Which of these 13 films with (001) faces has an ionisation energy of 5.33 eV, within 0.20 eV? We find out by calculating ionisation energy for one candidate after another with PBE0@PBE in GPAW. The geometries come from an earlier relaxation with PBEsol.

For each candidate, the band gap is already known from earlier calculations, as shown in the table.

| candidate | crystal structure | film | band gap (eV) |
|---|---|---|---|
| MgWO4(001) | P2/c | 9.9 Å | 5.737 |
| Li3AgHN(001) | – | 10 Å, Ag at the surface | 2.785 |
| NaPF6(001) | Fm-3m | 7.8 Å | 10.308 |
| ZnO(001) | rock salt | 8.5 Å | 3.289 |
| HfSO(001) | P2_13 | 11.3 Å | 4.024 |
| LiAlO2(001) | P4_12_12 | 7.8 Å | 6.221 |
| WPbO4(001) | I4_1/a | 9.0 Å | 5.081 |
| SrF2(001) | Pnma | 14.8 Å | 8.762 |
| YN(001) | – | 15 Å, Y at the surface | 1.855 |
| Li4HN(001) | – | 10 Å, Li at the surface | 2.563 |
| TaAlO4(001) | C2/m | 18.5 Å | 6.454 |
| Si3Ge(001) | P2/m | 6.7 Å, H-capped | 2.395 |
| ZrO2(001) | Pnma | 12.9 Å | 5.955 |

Earlier results for films with (001) faces show that those with a larger band gap mostly have a higher ionisation energy. We can use that to guide the choice.

Starting with Li3AgHN(001), the result is 5.94 eV. Too high. Next is YN(001), whose band gap is smaller at 1.855 eV, and it gives 4.30 eV. A linear estimate from the last two runs points to a band gap of around 2.439 eV. So next is Si3Ge(001), at 2.395 eV, and the result is 5.33 eV. This one meets the target of 5.33 eV within the tolerance, which makes it the crystal we were after.